At which pressure does the minimum direct gap of ScNbO4 (P-4m2) reach 2.18 eV, within 0.01 eV? Calculations with PBE in SIESTA answer this. Calculations are available only at the following settings: 0, 4, 8 and 16 GPa.

Starting at 0 GPa, the run gives 2.04 eV. Starting at an extreme setting gave a value below the target. The remaining candidates therefore all lie on one side, and 8 GPa is tried next. The result is 2.12 eV.

The linear estimate from the last two runs is about 14.0 GPa. We take 16 GPa, the nearest setting available, and obtain 2.18 eV. That falls within the tolerance, which ends the search. It took three runs in total.